## Search for a prescribed lattice parameter a among crystals of the CsCl type

HSE06 calculations in the unnamed code, one candidate at a time, are used to find which of 17 crystals of the CsCl type reaches a lattice parameter a of 2.92 Å within 0.02 Å.

The table gives the known mean atomic mass of every candidate.

| candidate | mean atomic mass (u) |
|---|---|
| VW | 117 |
| VCu | 57 |
| CoNi | 59 |
| GaCo | 64 |
| PbTe | 167 |
| AlNi | 43 |
| CoMo | 77 |
| InPd | 111 |
| VMo | 73 |
| VPt | 123 |
| GeSe | 76 |
| LiPd | 57 |
| AlPd | 67 |
| VCo | 55 |
| AlFe | 41 |
| NiPt | 127 |
| VRu | 76 |

For crystals of the CsCl type, earlier results link a higher mean atomic mass mostly to a larger lattice parameter a. This guides the selection.

1. We start with VRu, whose lattice parameter a comes out as 2.97 Å.
2. This is too high, so a crystal with a lower mean atomic mass follows: AlPd (67 u), giving 3.05 Å.
3. Against the rule of thumb, the value for AlPd moved away from the target. The mean atomic mass is therefore only a partial guide, and the search proceeds. To lower the result, the next candidate has a lower mean atomic mass: VCo at 55 u, yielding 2.91 Å.

The search stops here: this is the crystal sought.